Search among crystals of space group I-4 that contain oxygen for a target lattice parameter a

Which of 10 crystals of space group I-4 that contain oxygen has a lattice parameter a of 5.279 Å, within 0.020 Å? Lattice parameter a is calculated for one candidate at a time with AM05 in SIESTA 5.4.2. Known values of mean atomic mass for all candidates:

| candidate | mean atomic mass (u) |
|---|---|
| LaScNb2O8 | 41.5 |
| Zr2SiGeO8 | 34.3 |
| LaYNb2O8 | 45.1 |
| KLaZrTiO6 | 41.3 |
| ZrHfTiSiO8 | 39.5 |
| Ga2CdO4 | 45.1 |
| LaLuNb2O8 | 52.3 |
| ZrHfSiGeO8 | 41.5 |
| BAsO4 | 25.0 |
| BBiO4 | 47.3 |

For crystals of space group I-4 that contain oxygen, earlier results indicate that the lattice parameter a is mostly larger where the mean atomic mass is higher. Candidates are selected accordingly.

BAsO4 is calculated first. Result: 4.485 Å. The result falls short of the target. The next choice, Ga2CdO4, has a higher mean atomic mass of 45.1 u and gives 4.958 Å. This is too low, so a crystal with a higher mean atomic mass is next: LaLuNb2O8, with 52.3 u. It gives 5.261 Å. Search complete: this crystal meets 5.279 Å.